**A screen of crystals that contain gallium by band gap**

The aim is to find, among 13 crystals that contain gallium, a crystal whose band gap is 1.2 eV to within 0.1 eV. Candidates were calculated one after another using r2SCAN in VASP. Before these calculations, all structures were relaxed with PBEsol. Each candidate is listed below together with its known mean atomic mass.

```
candidate,structure,mean atomic mass (u)
Ga4InSb3As2,R3m,90.88
Ga2InAs3,C222_1,79.84
Ga3SbAsP,Imm2,72.80
AlGaBi2O6,R3,61.07
Al4GaIn3O12,R3,35.70
AlGa5PN5,P3m1,39.72
MgGa2GeN4,I-4,36.55
Ga4As3P,Amm2,66.83
AlGa2InAs4,Cm,72.62
Al2Ga4SbAs5,Cm,69.10
Ga2In3As2P3,Imm2,72.67
Zr3Ga2,P4/mbm,82.62
GaAlAs2,Pmc2_1,61.64
```

Within crystals that contain gallium, the mean atomic mass and the band gap have mostly moved in opposite directions in earlier results, those with a higher mean atomic mass having a smaller band gap. The next candidate is chosen accordingly. The value obtained for MgGa2GeN4, the starting candidate, is 2.5 eV. The value lies above the target. AlGaBi2O6, whose mean atomic mass is higher at 61.07 u, is therefore calculated next and gives 3.4 eV. Contrary to the rule of thumb, the result for AlGaBi2O6 moved away from the target, so the mean atomic mass is evidently not the only factor. The search continues. The next candidate is Zr3Ga2, selected for its higher mean atomic mass of 82.62 u, since the previous value was too high. Its result is 0.0 eV. The last two results define a straight line. It reaches the target at a mean atomic mass of about 75.01 u. Among those left, Ga3SbAsP is closest, at 72.80 u, and gives 0.7 eV. Linear estimate from the last two points: target at a mean atomic mass of about 65.79 u. Closest remaining candidate: Ga4As3P, at 66.83 u. Result: 1.2 eV. This crystal meets the target within the tolerance and is the one sought.